Goal of this workflow: among 9 crystals that contain calcium, find one whose effective electron mass is within 0.030 mₑ of 0.672 mₑ. The candidates are calculated one at a time in Quantum ESPRESSO at the PBEsol level. For reference, the candidates and their band gaps from earlier calculations are:

| candidate | band gap (eV) |
|---|---|
| K3Ca2Cl7 (I4/mmm) | 4.745 |
| CaWO4 (I4_1/amd) | 4.353 |
| CaHf2PbO6 (Pmm2) | 3.258 |
| SrCa2P2O8 (R-3m) | 5.455 |
| Ca4CdO5 (Immm) | 2.615 |
| Ca2OsH6 (Fm-3m) | 2.646 |
| CaTi2GeO6 (Fm-3m) | 1.979 |
| CaMg2N2 (P-3m1) | 2.149 |
| CaZrO3 (I4/mcm) | 3.720 |

Earlier results for crystals that contain calcium show that those with a larger band gap mostly have a larger effective electron mass. This guides which candidate to try next.

To begin, we calculate CaZrO3 and obtain 0.870 mₑ. The result is above the target. Next is CaHf2PbO6, whose band gap is smaller at 3.258 eV, and it comes out at 0.688 mₑ. Since the value is within the tolerance, this is the crystal the search was meant to find.